Adjusting share of Au replaced by Ni to set the lattice parameter c of AuSn (NiAs type)

Objective: find the share of Au replaced by Ni at which the lattice parameter c of AuSn (NiAs type) reaches 5.03 Å within 0.03 Å. Each run is a PBEsol calculation in the unnamed code. Runs are available only at the following settings: 0, 16.7, 50, 83.3 and 100 %.

Starting at 50 %, the result is 5.26 Å.

This is above the target. One run does not show in which direction to move, so a second run is made at 100 %. It gives 5.01 Å.

This is within the tolerance, and the search ends.

Interpolating between the calculated points, 5.03 Å corresponds to a setting of about 96.0 %.